**Bi (R-3m): choice of share of Bi replaced by Sb for a target density**

The target is a density of 8.45 g/cm³ for Bi (R-3m), with a tolerance of 0.20 g/cm³. The setting varied is share of Bi replaced by Sb. Each run is a PBEsol calculation in the unnamed code. Runs are available only at 0, 12.5, 50, 87.5 and 100 %.

The first run, at 87.5 %, gives 7.18 g/cm³. This falls short of the target. To learn which way the value moves, the next run is at 100 %. The result is 6.74 g/cm³. The last two points, joined by a straight line, meet the target at about 51 %. The closest setting on offer is 50 %. There the value is 8.48 g/cm³. This is within the tolerance of the target. The search ends.